**Looking for a target maximum zone-centre phonon frequency without LO shift among crystals of two elements**

Out of 14 crystals of two elements, we want the one with a maximum zone-centre phonon frequency without LO shift of 443.6 cm⁻¹, give or take 30.0 cm⁻¹. Each candidate gets its own rev-vdW-DF2 run in VASP 6.6.1.

Here is what earlier calculations give for the mean nearest-neighbour distance of each candidate.

| candidate | mean nearest-neighbour distance (Å) |
|---|---|
| CuCl2 (C2/m) | 2.2862 |
| SnTe2 (CdI2 type) | 3.0701 |
| ReTe2 (P6_3/mmc) | 2.7020 |
| Si3H (P-3m1) | 1.9312 |
| ZrSe2 (CdI2 type) | 2.6965 |
| RuS2 (Pa-3) | 2.2655 |
| MoTe2 (R3m) | 2.7313 |
| ZrB2 (P6/mmm) | 2.0651 |
| GaS (R-3m) | 2.3513 |
| TaN (NiAs type) | 2.2115 |
| InAs (zinc blende) | 2.6638 |
| PdSn2 (I4/mmm) | 2.8851 |
| VS2 (CdI2 type) | 2.3429 |
| NiCl2 (CdI2 type) | 2.3847 |

Earlier results for crystals of two elements show a pattern. Those with a larger mean nearest-neighbour distance mostly have a lower maximum zone-centre phonon frequency without LO shift. We use that to pick the next candidate.

For MoTe2, the maximum zone-centre phonon frequency without LO shift is 280.0 cm⁻¹. That's our starting point.

Below target. Next is InAs, whose mean nearest-neighbour distance is smaller, at 2.6638 Å. We get 202.3 cm⁻¹.

The rule of thumb didn't hold for InAs. Its result is further from the target. The mean nearest-neighbour distance alone doesn't decide it. We carry on. To bring the value up, we take NiCl2, which has a smaller mean nearest-neighbour distance (2.3847 Å). This gives 261.1 cm⁻¹.

Too low. So next we want a smaller mean nearest-neighbour distance. That's RuS2, at 2.2655 Å. It gives 424.2 cm⁻¹.

That matches 443.6 cm⁻¹. This is the one. It took four runs.